**C-axis lattice thermal conductivity at 300 K among crystals that contain zinc**

We look for a crystal with a c-axis lattice thermal conductivity at 300 K of 13.72 W/(m K), allowing 0.60 W/(m K). There are 13 candidates, all crystals that contain zinc. The calculations use PET-OMAD-S in UPET 0.3.1, one candidate at a time. The mean atomic mass of each candidate is already known:

```
candidate           mean atomic mass (u)
Mg3ZnSn2O8 (R-3m)                   36.0
Zn2GaIn3O8 (R-3m)                   48.1
ZnCO3 (R-3c)                        25.1
Mg3ZnSi2O8 (R-3m)                   23.0
Zn2AlAgSe4 (I-42m)                  72.7
Sr2ZnN2 (I4/mmm)                    53.7
Zn2CdS3 (I-4m2)                     56.6
ZnAg2GeTe4 (I-4)                   108.0
ZnCdO2 (P3m1)                       52.4
Mg3ZnGe2O8 (R-3m)                   29.4
CdZnS2 (P3m1)                       60.5
Zn3HgSe2S2 (P3m1)                   77.3
Mg2Zn2TeS3 (P3m1)                   50.4
```

Earlier results for crystals that contain zinc show that a higher mean atomic mass mostly goes with a lower c-axis lattice thermal conductivity at 300 K. We use this to choose. CdZnS2 is calculated first. Its c-axis lattice thermal conductivity at 300 K is 6.22 W/(m K). Below the target. The next candidate, Mg3ZnGe2O8, has a lower mean atomic mass of 29.4 u. It gives 17.05 W/(m K). A linear estimate from the last two results gives a mean atomic mass of about 39.0 u. The closest remaining candidate is Mg3ZnSn2O8 (36.0 u). Its result is 16.76 W/(m K). That is too high. So a crystal with a higher mean atomic mass is next: Mg2Zn2TeS3, with 50.4 u. It gives 3.16 W/(m K). A straight line through the last two results puts the target at a mean atomic mass of about 39.2 u. Of those left, Zn2GaIn3O8 comes nearest, with 48.1 u. It gives 13.70 W/(m K). This crystal matches the target. The search ends.